## A search for a given band gap among crystals of three elements

In this exercise, the band gap of 11 crystals of three elements is calculated one at a time with PBEsol in SIESTA 5.4.2 until one comes within 0.1 eV of 2.9 eV. Structures were not relaxed with the method used here but earlier, with r2SCAN. For every candidate, the mean atomic mass is already available:

| candidate | structure | mean atomic mass (u) |
|---|---|---|
| NaTaN2 | R-3m | 58 |
| GaIn5As6 | P3m1 | 91 |
| Nb2SnC | P6_3/mmc | 79 |
| AgC2N3 | Cmcm | 29 |
| K2ReBr6 | Fm-3m | 83 |
| Al3B5N8 | Cm | 15 |
| Ca3H2I4 | I4/mmm | 70 |
| HfTi7S8 | P-6m2 | 48 |
| Si5GeN8 | Pm | 23 |
| ZrAgGe2 | P4/nmm | 86 |
| HfVN2 | R-3m | 64 |

For crystals of three elements, the mean atomic mass and the band gap mostly move in opposite directions in earlier results, with a higher mean atomic mass going with a smaller band gap. The choice below follows this.

First, Si5GeN8 is calculated, giving 3.9 eV.

The result is too high, so the search moves to a higher mean atomic mass. For HfTi7S8, with 48 u, the value is 0.0 eV.

A straight line through the last two results puts the target at a mean atomic mass of about 29 u. Among the candidates left, AgC2N3 comes nearest (29 u), and it gives 2.9 eV.

This crystal matches the target of 2.9 eV within the tolerance, so it is the one we were looking for.